Which of 13 crystals of three elements has a bulk modulus of 74.44 GPa, within 5.00 GPa? We calculate bulk modulus for one candidate at a time, at the r2SCAN level with VASP.

Earlier calculations give the mean nearest-neighbour distance of each candidate, as listed below.

<table>
<tr><th>candidate</th><th>structure</th><th>mean nearest-neighbour distance (Å)</th></tr>
<tr><td>Mg4AsCl5</td><td>P-62m</td><td>2.5176</td></tr>
<tr><td>Ga3SbAs2</td><td>I-4m2</td><td>2.5032</td></tr>
<tr><td>Al3As2N</td><td>Cmc2_1</td><td>2.0989</td></tr>
<tr><td>Cd3SeS2</td><td>Imm2</td><td>2.5643</td></tr>
<tr><td>PtSnS4</td><td>P2/m</td><td>2.4225</td></tr>
<tr><td>GaIn3Sb4</td><td>Amm2</td><td>2.7544</td></tr>
<tr><td>ZrCoAs</td><td>half-Heusler</td><td>2.5133</td></tr>
<tr><td>Al2InBi3</td><td>P3m1</td><td>2.7884</td></tr>
<tr><td>InCuO2</td><td>R-3m</td><td>1.9235</td></tr>
<tr><td>YBiO3</td><td>P-3m1</td><td>2.3309</td></tr>
<tr><td>Ca3SnSe4</td><td>Pm-3m</td><td>2.9828</td></tr>
<tr><td>MgSb2O6</td><td>P4_2/mnm</td><td>1.9912</td></tr>
<tr><td>Cs2PdF6</td><td>Fm-3m</td><td>2.2068</td></tr>
</table>

The choice of candidates relies on a trend from earlier results for crystals of three elements: a larger mean nearest-neighbour distance mostly goes with a lower bulk modulus.

First in line is YBiO3, with a bulk modulus of 140.58 GPa.

Next is GaIn3Sb4, whose mean nearest-neighbour distance of 2.7544 Å is larger. Its result is 45.26 GPa.

Following a straight line through the last two results points to a mean nearest-neighbour distance of roughly 2.6248 Å. The nearest candidate, Cd3SeS2 with 2.5643 Å, gives 58.82 GPa.

Next comes PtSnS4, whose mean nearest-neighbour distance of 2.4225 Å is closest to the linear estimate of 2.3453 Å. Its result is 93.39 GPa.

The linear estimate for mean nearest-neighbour distance is about 2.5002 Å. Of the remaining candidates, Ga3SbAs2 (2.5032 Å) is nearest and returns 64.95 GPa.

The search concluded without a match. Based on the results obtained and the rule guiding the selection, the desired crystal should have a mean nearest-neighbour distance between 2.4225 Å and 2.5032 Å, yet none of the remaining untried candidates falls within this range. The closest computed value, 64.95 GPa, was found for Ga3SbAs2.